The exercise asked at which pressure the lattice parameter a of Ca2FeMoBi4 (P-4m2) reached 4.43 Å, within 0.01 Å. Calculations with MACE-MPA-0 in MACE were used to answer it. The available settings were 0, 1.5, 3, 4.5 and 6 GPa, and no calculations were made between or beyond them.

A first run was made at 0 GPa. It gave 4.46 Å. The result so far was too high. Since pressure usually shortens the lattice parameters, the next run used 1.5 GPa, which gave 4.42 Å. With the result inside the tolerance around the target of 4.43 Å, the search finished after two runs. Had we wanted exactly 4.43 Å, interpolation between the runs suggested a setting of about 1.13 GPa.